Which of the crystals of space group P-6m2 that contain chlorine comes closest to the wanted maximum atomic spin moment

This search runs through 11 crystals of space group P-6m2 that contain chlorine to find a maximum atomic spin moment of 3.99 μB, allowing 0.10 μB. Calculations with PBE in the unnamed code are done for one crystal at a time.

The table lists the mean nearest-neighbour distance of each candidate, taken from earlier calculations.

| candidate | mean nearest-neighbour distance (Å) |
|---|---|
| CsRbNi2Cl6 | 2.6584 |
| Sc2Fe2N3Cl3 | 2.1785 |
| Mn2AsCl | 2.6191 |
| Mn2SbCl | 2.7755 |
| Sc2Mn2N3Cl3 | 2.1997 |
| Mn2BiCl | 2.8467 |
| Sc2Ni2N3Cl3 | 2.1494 |
| Mn2In2N3Cl3 | 2.2394 |
| La2Mn2N3Cl3 | 2.3033 |
| Mn2PCl | 2.5129 |
| Y2Mn2N3Cl3 | 2.2693 |

The choice is guided by earlier results for crystals of space group P-6m2 that contain chlorine. In these, a larger mean nearest-neighbour distance mostly accompanies a larger maximum atomic spin moment.

Mn2BiCl is calculated first and gives a maximum atomic spin moment of 4.10 μB. The result exceeds the target. The next candidate should have a smaller mean nearest-neighbour distance, and Mn2SbCl, at 2.7755 Å, is chosen. It yields 4.01 μB. The result matches the target of 3.99 μB within the tolerance. This crystal is the one looked for.